### Tuning the mean nearest-neighbour distance of Al (fcc) by pressure

The aim was to find the pressure at which Al (fcc) attained a mean nearest-neighbour distance of 2.81 Å within 0.01 Å. Calculations were performed with SevenNet-l3i5 in SevenNet 0.13.0. Only the settings 0, 4, 8, 12 and 16 GPa were available for the calculations.

The search began at 16 GPa, which gave 2.72 Å. It is known that pressure usually brings the atoms closer together. As the current value was too low, 12 GPa was tried next and yielded 2.75 Å. A linear estimate based on the last two runs gave about 4.0 GPa, and the next calculation was made at the nearest setting, 4 GPa. It gave 2.81 Å. The result was accordingly accepted as matching the target of 2.81 Å, and the search was stopped.